What we set out to find was the pressure that brought the lattice parameter c of Ta2Se5 (Cmmm) to 4.984 Å within 0.002 Å, using PBE calculations in VASP 6.6.1. Only the settings 0, 0.5, 1, 1.5 and 2 GPa are admissible for the calculations.

The first run, at 1 GPa, gave 4.990 Å. At this point the value was too high. We knew that pressure usually shortens the lattice parameters, so we moved to 1.5 GPa, which gave 4.983 Å. That was within the tolerance, so we stopped there.